Among 15 crystals that contain oxygen, we look for one with a shear modulus of 74 GPa, within 3 GPa. We calculate candidates one by one with SevenNet-l3i5+D3(BJ) in SevenNet. The next table collects the formation energy for each candidate, as found in earlier calculations.

<table>
<tr><th>candidate</th><th>structure</th><th>formation energy (eV/atom)</th></tr>
<tr><td>Ti2GeO6</td><td>C2</td><td>-2.508</td></tr>
<tr><td>BaSrZrTiO6</td><td>F-43m</td><td>-3.250</td></tr>
<tr><td>TiZn2PbO6</td><td>R3</td><td>-1.731</td></tr>
<tr><td>ScGaIn2O6</td><td>R3</td><td>-2.177</td></tr>
<tr><td>Li2TaNbO6</td><td>P4mm</td><td>-2.534</td></tr>
<tr><td>MgCdH4O4</td><td>C2/m</td><td>-1.413</td></tr>
<tr><td>GeCO4</td><td>F-43m</td><td>-0.991</td></tr>
<tr><td>Zr2N2O</td><td>I4/mmm</td><td>-2.053</td></tr>
<tr><td>Ca4HfSn3O12</td><td>P-1</td><td>-2.664</td></tr>
<tr><td>NaTi2BiO6</td><td>P4mm</td><td>-2.481</td></tr>
<tr><td>ZnSn2O3</td><td>Cmm2</td><td>-1.233</td></tr>
<tr><td>MgZnCdO3</td><td>P2_1/m</td><td>-1.712</td></tr>
<tr><td>LaTaPb2O6</td><td>R-3</td><td>-2.370</td></tr>
<tr><td>Bi4Te4SO</td><td>P2/m</td><td>-0.389</td></tr>
<tr><td>LuYTa2O8</td><td>C2</td><td>-3.321</td></tr>
</table>

Among crystals that contain oxygen, a higher formation energy mostly goes with a lower shear modulus, according to earlier results. This guides our next pick.

For Bi4Te4SO, our first candidate, the shear modulus is 15 GPa.

The result falls short, so we pick LaTaPb2O6, whose formation energy is lower at -2.370 eV/atom. We obtain 35 GPa.

We need a higher value, so we choose LuYTa2O8, with a lower formation energy of -3.321 eV/atom. Its result is 73 GPa.

This crystal meets the requirement, and we end the search.